Goal: among 11 crystals that contain gold, one with a density of 15.8 g/cm³, within 0.4 g/cm³. Candidates run one by one with PBE in the unnamed plane-wave code.

The candidates, with mean atomic mass as already known:

```
candidate            mean atomic mass (u)
AuW2N3 (P3m1)                      101.11
Au2Br (I4/mmm)                     157.95
K3In3AuSi2 (P-62m)                  79.43
AuIr (NiAs type)                   194.59
AuMo3Pb (Pm-3m)                    138.40
CuAu5 (P-62m)                      174.73
Hf2AuSb3 (P-4m2)                   153.21
CuAu2Cl3 (P-3m1)                    93.97
Au2Pd (cubic Laves)                166.79
TaAu3P (P4mm)                      160.57
Au3Cl2 (P-3m1)                     132.36
```

The choice is guided by earlier results for crystals that contain gold: where the mean atomic mass is higher, the density is mostly higher.

Beginning with TaAu3P, the result is 10.4 g/cm³.

The value lies below the target, and a candidate with a higher mean atomic mass is taken: AuIr (194.59 u), which gives 20.0 g/cm³.

By a straight line through the last two points, the target lies near 179.71 u in mean atomic mass. CuAu5 (174.73 u) is nearest and gives 16.9 g/cm³.

Linear estimate from the last two results: mean atomic mass about 167.68 u. Closest remaining is Au2Pd, at 166.79 u, giving 15.0 g/cm³.

For the wanted crystal, the search rule and the results so far give a mean atomic mass between 166.79 u and 174.73 u. All untried candidates lie outside this range, so the search ends without a match. Au2Pd came closest, at 15.0 g/cm³.